Which of the crystals of three elements reaches the wanted band gap

The aim is to find, among 10 crystals of three elements, one with a band gap of 4.26 eV, within 0.20 eV. Candidates are calculated one after another with PBE in CP2K. The structures come from an earlier relaxation with PBEsol. The table below gives the mean atomic mass of each candidate, known in advance.

| candidate | mean atomic mass (u) |
|---|---|
| CaTiO3 (I4/mcm) | 27 |
| Zr2HfN3 (I4/mmm) | 67 |
| LiTaO3 (C2/m) | 47 |
| LiTaO3 (P4/mbm) | 47 |
| NbRuGe2 (I-4m2) | 85 |
| Fe2NiPt (Cmmm) | 91 |
| Sc3InN4 (P4/mmm) | 38 |
| Hf2Al3Cu (Cm) | 84 |
| ScAlO3 (R32) | 24 |
| Mg2WB6 (P6/mmm) | 33 |

The search relies on a trend seen in earlier results for crystals of three elements. Those with a higher mean atomic mass mostly have a smaller band gap.

For a start, Fe2NiPt is taken. Its band gap is 0.00 eV. The result is below the target. A crystal with a lower mean atomic mass is next, Mg2WB6 at 33 u, and it gives 0.00 eV. The value lies below the target, so the next candidate needs a lower mean atomic mass. ScAlO3, with 24 u, gives 4.43 eV. The result meets the target value 4.26 eV. This crystal is the one sought, found after three runs.